## Biaxial strain in the (110) plane as a control parameter for the volume per atom of BaS (rock salt)

This section determines the biaxial strain in the (110) plane at which the volume per atom of BaS (rock salt) equals 31.90 Å³ to within 0.06 Å³, using vdW-DF-cx calculations in SIESTA. Within the present scheme, calculations are possible exclusively at -2.4, -1.6, -0.8 and 0 %.

At 0 %, the first calculation yields 32.34 Å³. The current value is too high. It is known that stretching a crystal usually gives it more volume. The search therefore moves to -1.6 %, which yields 31.70 Å³. A linear estimate from the last two runs gives about -1.10 %. Since -0.8 % is the nearest available setting, it is used next, yielding 32.02 Å³. The available settings do not include one that reaches 31.90 Å³ within the tolerance. The results for the neighbouring settings -1.6 % and -0.8 % lie on either side of it, with -0.8 % the closer at 32.02 Å³. Linear interpolation between these results gives about -1.10 %.

For reference, the runs described above are tabulated below in the sequence in which they were carried out.

```
strain (%)  volume per atom (Å³)
0                          32.34
-1.6                       31.70
-0.8                       32.02
```